At what pressure does Be (hcp) have a lattice parameter c of 3.502 Å, within 0.006 Å? This is determined by calculation, using PET-OMAD-S in UPET 0.3.1. Only the settings 0, 4, 8, 12 and 16 GPa are available for calculation.

We began at 16 GPa, which gives 3.427 Å. The result stands too low, and pressure usually shortens the lattice parameters. On that basis 12 GPa is chosen next and gives 3.455 Å.

Drawing a straight line through the two most recent results puts the target near 5.3 GPa. At 4 GPa, the closest available setting, the result is 3.516 Å. With the target bracketed by 4 GPa and 12 GPa, the next run was made at 8 GPa: 3.484 Å. The search ends without a match. Settings 4 GPa and 8 GPa are adjacent and bracket the target of 3.502 Å, yet both fall outside tolerance. 4 GPa comes closest with 3.516 Å, and linear interpolation places the target at roughly 5.8 GPa.